## Identifying a crystal of specified mean nearest-neighbour distance among crystals of space group I-4 that contain antimony

The question addressed is which of 9 crystals of space group I-4 that contain antimony reaches a mean nearest-neighbour distance of 2.702 Å, within 0.030 Å. The mean nearest-neighbour distance is obtained candidate by candidate from PBE calculations in VASP 6.6.1.

As a basis for the selection, the table lists the previously known mean atomic mass of each candidate.

```
candidate   mean atomic mass (u)
AlGa4Sb5                   91.47
AlIn4Sb5                  109.51
Al4GaSb5                   78.65
Al5Sb4As                   69.69
Pd16SbPI2                 105.46
ZnCdSn2Sb4                112.78
Ga5Sb4As                   91.06
VBi2SbO8                   59.89
TaOsSb2O8                  61.89
```

Earlier results for crystals of space group I-4 that contain antimony show that those with a higher mean atomic mass mostly have a larger mean nearest-neighbour distance. This guides the choice of candidates.

The search begins with Ga5Sb4As, which gives 2.597 Å. This is too low, so a crystal with a higher mean atomic mass is taken next. The choice is AlGa4Sb5, with a mean atomic mass of 91.47 u, and it gives 2.691 Å. Accordingly, this is the crystal sought, and the search is concluded.